**Target density of Hf4C3N (R-3m): scan over biaxial strain in the (11-20) plane**

This search looked for the biaxial strain in the (11-20) plane at which Hf4C3N (R-3m) had a density of 13.662 g/cm³, within 0.050 g/cm³. All runs used PBEsol in VASP. Only the settings -2.4, -1.2, 0, +1.2 and +2.4 % were accessible to the calculations.

Starting at 0 %, the calculation returned 13.195 g/cm³.

The value at that point was too low. Since stretching a crystal usually lowers its density, the next run used −2.4 %, which gave 13.679 g/cm³.

The value fell within the tolerance around the target of 13.662 g/cm³, which ended the search.

By interpolating between the runs, we estimated that exactly 13.662 g/cm³ lay at about −2.32 %.